**Matching a set surface energy within films that contain magnesium**

The search covers 8 films that contain magnesium and seeks a surface energy of 1.12 J/m², within 0.03 J/m², using rigid-ion Morse in LAMMPS for one candidate after another.

Each candidate already has a calculated mean nearest-neighbour distance from earlier work, listed here:

| candidate | crystal structure | film | mean nearest-neighbour distance (Å) |
|---|---|---|---|
| SrMgO2(001) | Pnma | 5.4 Å | 2.06 |
| Mg2ZnO3(10-10) | P-3m1 | 7.8 Å | 1.97 |
| MgGeO3(001) | C2/m | 5.9 Å | 1.85 |
| Mg3Zn2O5(110) | I4/mmm | 6.4 Å | 2.09 |
| MgSiO3(0001) | R-3 | 18.3 Å | 1.77 |
| Mg2Sn3O8(100) | C2/m | 9.9 Å | 2.00 |
| MgTiO3(11-20) | R3c | 7.6 Å | 1.90 |
| Mg4Zn3O7(100) | C2/m | 9.5 Å | 2.04 |

For films that contain magnesium, earlier results link a larger mean nearest-neighbour distance to a lower surface energy in most cases. The choice of the next candidate follows this trend.

MgTiO3(11-20) comes first and gives 1.82 J/m².

Too high. A candidate with a larger mean nearest-neighbour distance follows, namely SrMgO2(001) at 2.06 Å, and yields 1.07 J/m².

By a linear estimate, the target corresponds to a mean nearest-neighbour distance of about 2.05 Å. Of the candidates left, Mg4Zn3O7(100) with 2.04 Å comes closest and returns 1.44 J/m².

The search ends without a match. The results so far and the rule that guides the search place the wanted crystal at a mean nearest-neighbour distance between 2.04 Å and 2.06 Å, but no untried candidate falls in that range. The closest result belongs to SrMgO2(001), at 1.07 J/m².